For SiO2 (P4_12_12), the minimum direct gap should reach 5.788 eV, give or take 0.008 eV. The setting varied is the pressure, and each run uses PBEsol in VASP 6.6.1. Runs are available only at the following settings: 0, 4, 8 and 12 GPa.

The first run, at 0 GPa, gives 5.551 eV. A first run at the edge of the range gave too low a value. There is nothing further out to try, so the search moves inward to 4 GPa, which yields 5.736 eV. The direction was right, but the step was too small. At 8 GPa, further along, the result is 5.790 eV. The result lies within the tolerance, and the search is finished. An interpolation between the runs puts the point of exactly 5.788 eV at about 7.85 GPa.

The following table gathers every run described so far, listed in the order they were done.

```
pressure (GPa),minimum direct gap (eV)
0,5.551
4,5.736
8,5.790
```